For ZnS (wurtzite), a mean nearest-neighbour distance of 2.366 Å is wanted, within 0.008 Å. The share of Zn replaced by Hg that gives it is found from Stillinger-Weber calculations in LAMMPS 22 Jul 2025. Only the settings 0, 25, 50, 75 and 100 % are available for runs.

The search is started at 75 %. The result is 2.423 Å. Too high a value is obtained. One run does not show the direction. A second run is therefore made at 25 %, with 2.371 Å. The result is close enough to 2.366 Å, and the search is complete.